Search over strain along [001] under uniaxial stress for a chosen uniaxial stress of GaIn2N3 (Cm)

At which strain along [001] under uniaxial stress does the uniaxial stress of GaIn2N3 (Cm) come to 4.041 GPa, within 0.400 GPa? This was determined from PBE calculations in the unnamed plane-wave code. The available settings are limited to -2.4, -1.2, +1.2 and +2.4 %.

Starting at +1.2 %, the result is 1.907 GPa.

The value so far is too low. Since more stretching needs more tensile stress, the next run uses +2.4 %, which gives 3.813 GPa.

The result is close enough to the target of 4.041 GPa, and two runs were needed in total.